Os (hcp): finding the pressure that gives the wanted lattice parameter a

The task is to find the pressure that brings the lattice parameter a of Os (hcp) to 2.759 Å, within 0.001 Å. Calculations with CHGNet 0.3.0 in the chgnet package answer it. At present the workflow accepts just the settings 0, 2, 4 and 6 GPa.

Our first run uses 2 GPa and returns 2.765 Å.

The last run leaves the value too high. It is known that pressure usually shortens the lattice parameters. Accordingly, the next run takes 6 GPa, giving 2.751 Å.

A straight line through the last two runs reaches the target at about 3.7 GPa. The nearest available setting is 4 GPa, and it gives 2.758 Å.

This lies within the tolerance, and the search closes after three runs.